Aim: among 11 crystals that contain germanium, find one with a band gap of 3.26 eV, within 0.06 eV. Candidates are calculated one by one with AM05 in SIESTA. Before these calculations, each structure was relaxed using PBEsol.

The mean atomic mass of each candidate is already known and is listed below.

\begin{tabular}{lrr}
\hline
candidate & structure & mean atomic mass (u) \\
\hline
Si3Ge3N8 & P-6 & 30 \\
Hf2GeN4 & P2\_1/m & 69 \\
Ge7C & P-43m & 65 \\
CoPdPt2Si2Ge2 & Pm & 95 \\
Ba2SiGe & Amm2 & 94 \\
Mn3Ge & Cu3Au type & 59 \\
SiGe & C2/m & 50 \\
GeSiC2 & R3m & 31 \\
SiGeP2O & Cc & 36 \\
GeSnO4 & P-42\_1m & 43 \\
Fe2SiGe & P-6m2 & 53 \\
\hline
\end{tabular}

For crystals that contain germanium, earlier results link a higher mean atomic mass with a smaller band gap in most cases. That trend steers the choice of candidate. Hf2GeN4 is calculated first and gives 1.50 eV. The result falls short. Choosing a lower mean atomic mass leads to Si3Ge3N8 (30 u), which gives 3.22 eV. This crystal is the one sought. The search is complete after two runs.